The aim of this part of the work was to locate the pressure for which the lattice parameter a of MgZnSeS (P3m1) equals 3.97 Å within a tolerance of 0.01 Å. The calculations were carried out with PBEsol in VASP. Since runs are possible only at 0, 1.5, 3 and 6 GPa, the answer is restricted to these values.

An initial calculation at 1.5 GPa yields 3.94 Å. It is known that pressure usually shortens the lattice parameters. As the current result was too low, this pointed to 0 GPa as the next setting, and the run there gave 3.97 Å. This value lies within the tolerance, so the search was complete after two runs.